We look for the biaxial strain in the (111) plane that brings the volume per atom of LaAlO3 (cubic perovskite) to 10.89 Å³, with a tolerance of 0.04 Å³. The calculations use MACE-MPA-0 as implemented in MACE 0.3.16. We can run calculations at -2.4, -1.2, 0, +1.2 and +2.4 %, and at no other settings.

Our first run is at 0 % and gives 11.10 Å³.

So far the value is too high. Since stretching a crystal usually gives it more volume, the next run moves to the side that this points to, with -1.2 %, and gives 10.91 Å³.

Since this lies within the tolerance, no further runs are needed.